### A crystal with a given density among crystals of two elements

Among 16 crystals of two elements, we look for one with a density of 1.958 g/cm³, to within 0.400 g/cm³. Candidates are calculated one after another with RPBE+D4 in VASP. The table below lists the mean atomic mass of every candidate, known beforehand.

| candidate | mean atomic mass (u) |
|---|---|
| BAs (P4/mmm) | 42.9 |
| CdS (zinc blende) | 72.2 |
| SnTe (rock salt) | 123.2 |
| WO3 (P4/nmm) | 58.0 |
| TaF3 (ReO3 type) | 59.5 |
| GaP (wurtzite) | 50.3 |
| BaS (rock salt) | 84.7 |
| MgS (zinc blende) | 28.2 |
| WS2 (P6_3/mmc) | 82.7 |
| AlFe (CsCl type) | 41.4 |
| CO2 (I-42d) | 14.7 |
| HfB2 (P6/mmm) | 66.7 |
| WC (WC type) | 97.9 |
| ZnS (zinc blende) | 48.7 |
| BN (P6_3/mmc) | 12.4 |
| BP (zinc blende) | 20.9 |

For crystals of two elements, earlier results link mean atomic mass and density: where the mean atomic mass is higher, the density is mostly higher. This trend guides the choice. We start with WS2 and obtain 8.204 g/cm³. This is too high, so the next candidate has a lower mean atomic mass: MgS, at 28.2 u. It gives 2.106 g/cm³. This crystal is the one sought, and the search ends.